**Which of the crystals that contain aluminium has the wanted longitudinal speed of sound?**

We have 12 crystals that contain aluminium. We look for one with a longitudinal speed of sound of 6.8 km/s, within 0.1 km/s. Each candidate is calculated separately with MACE-MPA-0, using MACE 0.3.16. For every candidate we already know the mean atomic mass. The table gives it.

| candidate | structure | mean atomic mass (u) |
|---|---|---|
| Zr3Al3Cu2Pd | P-62m | 65.3 |
| Sc4AlN5 | I4/m | 27.7 |
| La2AlNiO6 | P4/mmm | 45.9 |
| Al2CoNi3 | P4mm | 48.2 |
| LaAl2BiO6 | R3 | 49.8 |
| LuSc2AlO6 | R3 | 38.8 |
| AlNiRu | Cmcm | 62.2 |
| Al3BiO6 | R3 | 38.6 |
| AlGa2As2P | Pm | 57.9 |
| AlGaIr2 | P4/mmm | 120.3 |
| Al4As2PN | Cm | 37.8 |
| NbAlCO | P3m1 | 37.0 |

Earlier results for crystals that contain aluminium show that those with a higher mean atomic mass mostly have a lower longitudinal speed of sound. We use this to choose the next candidate. Start with AlNiRu. Its longitudinal speed of sound is 5.6 km/s. The value falls short of the target. Next is LuSc2AlO6, with a lower mean atomic mass, namely 38.8 u. The calculation gives 7.1 km/s. By a linear estimate, the target needs a mean atomic mass of about 43.5 u. The nearest crystal left is La2AlNiO6, with 45.9 u. Its value is 6.9 km/s. This crystal is the one we were looking for.